The question was which of 10 crystals of space group F-43m had a volume per atom of 13.618 Å³, within 0.200 Å³. We calculated the volume per atom one candidate at a time, with EAM in LAMMPS. The table below gave the mean atomic mass of each candidate, known before the search started.

```
candidate  mean atomic mass (u)
ZrAlFe4                    56.9
TiPt4Mo                   154.0
ZrAg5                     105.1
TaNiWMo                   129.9
CoNi2Mo                    68.1
NiCu2Pt                    95.2
AlNiCuAg                   64.3
ZrPd5                     103.9
NiCu2Ag                    73.4
TiCu4W                     81.0
```

Earlier results for crystals of space group F-43m showed that those with a higher mean atomic mass mostly had a larger volume per atom. We used that to guide the choice.

The search began with AlNiCuAg, at 14.326 Å³. That was too high, so the next crystal had a lower mean atomic mass. It was ZrAlFe4, with 56.9 u, and it gave 13.505 Å³. That matched the target of 13.618 Å³, and the search ended after two runs.